The question is at what strain along [001] under uniaxial stress the uniaxial stress of RbOs2O6 (Fd-3m) reaches −5.436 GPa, to within 0.500 GPa. It is answered by calculations with PBEsol in VASP. For reference, the available settings are -3, -1.5, +1.5 and +3 %, and no others.

First run at +1.5 %: 2.635 GPa.

Current result too high. Physically, more stretching needs more tensile stress. That points towards −3 %, which returns −5.294 GPa.

That is within the tolerance of the target, so the search stops here after two runs.